The question is at which biaxial strain in the (001) plane the in-plane stress of Rh (fcc) reaches 3.5 GPa, within 0.7 GPa. Calculations with MEAM in LAMMPS 22 Jul 2025 answer it. Only the settings -1.5, -0.75, +0.75 and +1.5 % are available for runs.

Run one is at −0.75 %. It gives −3.4 GPa. The value so far is too low. It is known that more stretching needs more tensile stress. The next setting is chosen on the side this points to. That setting is +0.75 %. It gives 3.2 GPa. The result matches the target of 3.5 GPa within the tolerance. The search stops after two runs.